I want the lattice parameter c of TaNbVN3 (P3m1) to come to 7.441 Å, within 0.004 Å, and I search for the pressure that achieves this with r2SCAN calculations in VASP. You can choose among 0, 3, 6 and 12 GPa, since these are the settings at which runs can be done.

My first run, at 0 GPa, gives 7.484 Å. With the value too high, I look at what we know: pressure usually shortens the lattice parameters. This points me to 6 GPa, and that run gives 7.441 Å. That is within the tolerance, which ends the search.